The question here is at which thickness of a film with (100) faces the mean nearest-neighbour distance of Mg3Zn2O5 (C2/m) reaches 2.023 Å, within 0.007 Å. We answer it with r2SCAN calculations in the unnamed plane-wave code. The available settings for this search are 4.3, 8.6, 12.9 and 17.3 Å, so the answer has to be taken from these alone.

A first calculation at 12.9 Å gives a value of 2.001 Å. The value is below the target. Since one run alone does not indicate the direction, we try 4.3 Å, which gives 1.880 Å. The direction was wrong. Turning to the other side, a run at 17.3 Å gives 2.027 Å. The search is therefore complete after three runs.